Using PET-MAD-S 1.6 in UPET 0.3.1, I searched for the pressure at which Al2CuIr (P4/mmm) has a lattice parameter c of 6.052 Å, with a tolerance of 0.007 Å. The calculations were limited to the settings 0, 2, 4 and 8 GPa. Any answer therefore refers to one of these values rather than to a point in between.

The first run, at 0 GPa, gives 6.109 Å.
It is known that pressure usually shortens the lattice parameters. As the result up to this point was too high, this pointed towards 4 GPa, which gave 6.032 Å.
The target lies between the results at 0 GPa and 4 GPa, so the next run was at 2 GPa, between the two. It gives 6.069 Å.
No setting gave a result within the tolerance. The target of 6.052 Å lies between the results for 2 GPa and 4 GPa, which are neighbouring settings, but neither is close enough. The nearer of the two is 2 GPa, with 6.069 Å, and a straight line between the two results reaches the target at about 2.9 GPa.

The runs are set out below in the order they were done.

```
pressure (GPa)  c (Å)
0               6.109
4               6.032
2               6.069
```